The band gap of 11 crystals of space group I-42d is computed candidate by candidate at the LDA level in GPAW until a value of 1.149 eV within 0.090 eV is obtained.

Below, the candidates are given with the formation energy known from earlier calculations.

| candidate | formation energy (eV/atom) |
|---|---|
| MgCdSe2 | -0.8886 |
| LiGaSe2 | -0.8913 |
| ZnSiP2 | -0.3317 |
| YGaN2 | -1.1496 |
| ZnSnSb2 | -0.0214 |
| LiInTe2 | -0.5854 |
| MgZnO2 | -2.2864 |
| Al2GeSe | -0.3388 |
| GaCuTe2 | -0.2518 |
| SiSe2 | -0.3868 |
| CuBiN2 | 0.6301 |

The choice of candidates is guided by earlier results for crystals of space group I-42d, in which those with a higher formation energy mostly show a smaller band gap.

For MgCdSe2, chosen as the starting candidate, the band gap is found to be 1.467 eV. The result lies above the target, and the next candidate is therefore LiInTe2, whose formation energy is higher at -0.5854 eV/atom. A value of 1.493 eV is obtained. The value obtained for LiInTe2 does not follow the expected trend, suggesting that factors other than formation energy play a role. Further candidates are calculated. A higher formation energy is sought next because the value is too high, and GaCuTe2, with a formation energy of -0.2518 eV/atom, gives 0.434 eV. A straight line through the last two results places the target at a formation energy of about -0.4770 eV/atom. Of the remaining candidates, SiSe2 (-0.3868 eV/atom) lies closest and gives 2.077 eV. As the result is too high, ZnSiP2 is calculated next, its formation energy of -0.3317 eV/atom being higher. It yields 1.111 eV. With this value, the target of 1.149 eV is reached, and this crystal was taken as the answer after five runs.